**Finding the strain along [010] under uniaxial stress that gives ZrHfSn2S8 (C2/m) a chosen minimum direct gap**

Using PBE in VASP, we will search for the strain along [010] under uniaxial stress at which the minimum direct gap of ZrHfSn2S8 (C2/m) comes to 0.37 eV, allowing a deviation of 0.01 eV. In this tutorial, the only settings we can run are -0.5, 0, +0.5 and +1 %.

The first calculation, at 0 %, gives 0.35 eV. That is too low. With only one run, we do not yet know which way to go, so a second run is made at +1 %. It gives 0.27 eV. This step went in the wrong direction. Turning around, we run at -0.5 % and get 0.37 eV. That is within the tolerance of the target, so the search is finished.